Using PBEsol in GPAW, the work function is calculated for one candidate after another, in order to find which of 11 films with (001) faces reaches 4.3 eV within 0.1 eV.

The mean nearest-neighbour distance of each candidate is known from earlier calculations and is listed below.

```
candidate,crystal structure,film,mean nearest-neighbour distance (Å)
MoGe2(001),I4/mmm,8.2 Å,2.6487
Al4Cu(001),I4/m,7.9 Å,2.6132
PdGe(001),Pnma,12.4 Å,2.4849
Ca3GaAg2(001),–,"14 Å, Ga at the surface",2.9118
RhGe(001),Pnma,12.9 Å,2.4455
RhAs2(001),P2_1/c,8.4 Å,2.3780
Al12Mo(001),Im-3,7.5 Å,2.6748
CrB(001),Cmcm,7.2 Å,1.9350
Fe(001),fcc,10.2 Å,2.3960
NiRuGe2(001),P2_1,14.2 Å,2.3947
CoNiSiGe(001),P2_1/m,17.5 Å,2.2850
```

Among films with (001) faces, the work function has in earlier results mostly fallen as the mean nearest-neighbour distance rises, and the search is guided accordingly.

The first candidate is RhGe(001), whose work function comes out as 4.6 eV.

Since the value is too high, a candidate with a larger mean nearest-neighbour distance is chosen, namely Al4Cu(001) (2.6132 Å). The calculation gives 4.3 eV.

This lies within the tolerance, and the crystal is accordingly the one sought.